This section searches 11 crystals of space group P3m1 that contain carbon for a maximum zone-centre phonon frequency without LO shift of 677 cm⁻¹ within 10 cm⁻¹. Each candidate is calculated in turn with PET-OMat-S in UPET.

Earlier calculations give the mean nearest-neighbour distance of each candidate, as the following table lists.

```json
[
  {"candidate": "TiTa3C2", "mean nearest-neighbour distance (Å)": 2.18},
  {"candidate": "Si4SnC5", "mean nearest-neighbour distance (Å)": 1.91},
  {"candidate": "NbSi3C4", "mean nearest-neighbour distance (Å)": 1.93},
  {"candidate": "TiMo3C4", "mean nearest-neighbour distance (Å)": 2.04},
  {"candidate": "Si4PbC5", "mean nearest-neighbour distance (Å)": 1.92},
  {"candidate": "Si4GeC5", "mean nearest-neighbour distance (Å)": 1.90},
  {"candidate": "VGeSnC", "mean nearest-neighbour distance (Å)": 2.14},
  {"candidate": "HfSi5C6", "mean nearest-neighbour distance (Å)": 1.92},
  {"candidate": "VInSnC", "mean nearest-neighbour distance (Å)": 2.16},
  {"candidate": "ZrAl2W3C2", "mean nearest-neighbour distance (Å)": 2.31},
  {"candidate": "V3Ga2WC2", "mean nearest-neighbour distance (Å)": 2.21}
]
```

Earlier results establish a rule that holds for crystals of space group P3m1 that contain carbon: as the mean nearest-neighbour distance rises, the maximum zone-centre phonon frequency without LO shift mostly falls. This rule steers the search.

1. We begin with ZrAl2W3C2, which gives 632 cm⁻¹.
2. Since the result is too low, the next candidate has a smaller mean nearest-neighbour distance. We choose V3Ga2WC2 (2.21 Å) and obtain 673 cm⁻¹.

This crystal meets the target of 677 cm⁻¹, and the search stops.